The aim here is to find, among 9 crystals that contain germanium, one with a maximum zone-centre phonon frequency without LO shift of 263.0 cm⁻¹ to within 20.0 cm⁻¹. Each candidate is calculated in turn using MACE-MPA-0 in MACE 0.3.16. Earlier calculations give the mean nearest-neighbour distance of each candidate, as listed below.

```json
[
  {"candidate": "Zr6HfGeO16", "structure": "C2", "mean nearest-neighbour distance (Å)": 2.0065},
  {"candidate": "Ta6WGe7", "structure": "C2/m", "mean nearest-neighbour distance (Å)": 2.6243},
  {"candidate": "NiCuAg4Ge2", "structure": "Pmm2", "mean nearest-neighbour distance (Å)": 2.6918},
  {"candidate": "Zr2ZnNi2Ge", "structure": "Amm2", "mean nearest-neighbour distance (Å)": 2.5979},
  {"candidate": "GeBi2Te4", "structure": "I-4m2", "mean nearest-neighbour distance (Å)": 3.0480},
  {"candidate": "Ti3Ni3Si2Ge", "structure": "P-62m", "mean nearest-neighbour distance (Å)": 2.4308},
  {"candidate": "Si2GeSnC2", "structure": "Imm2", "mean nearest-neighbour distance (Å)": 2.0737},
  {"candidate": "ZrHfGeSnO6", "structure": "R3m", "mean nearest-neighbour distance (Å)": 2.0505},
  {"candidate": "NdGaGe", "structure": "P-6m2", "mean nearest-neighbour distance (Å)": 2.7224}
]
```

For crystals that contain germanium, a larger mean nearest-neighbour distance has mostly gone along with a lower maximum zone-centre phonon frequency without LO shift in earlier results. That trend guides which candidate to try. Starting with NiCuAg4Ge2, the calculation gives 177.1 cm⁻¹. The value falls short, so we move to Ta6WGe7, with a smaller mean nearest-neighbour distance of 2.6243 Å, and obtain 233.6 cm⁻¹. A straight line through the last two results puts the target at a mean nearest-neighbour distance of about 2.5892 Å. Of the remaining candidates, Zr2ZnNi2Ge (2.5979 Å) comes closest, and it gives 266.7 cm⁻¹. This is the crystal we were looking for, so the search stops here.